We look for the biaxial strain in the (0001) plane at which the in-plane stress of W2Mo3N5 (P-6m2) reaches 5.4 GPa, within 1.0 GPa, using PBEsol in VASP. Only the settings -1.6, -0.8, +0.8 and +1.6 % are available for runs.

Starting at +1.6 %, the calculation yields 10.3 GPa.

Next comes +0.8 %, chosen because more stretching needs more tensile stress and the value so far is too high. This run gives 5.2 GPa.

The target of 5.4 GPa is thus met within the tolerance after two runs.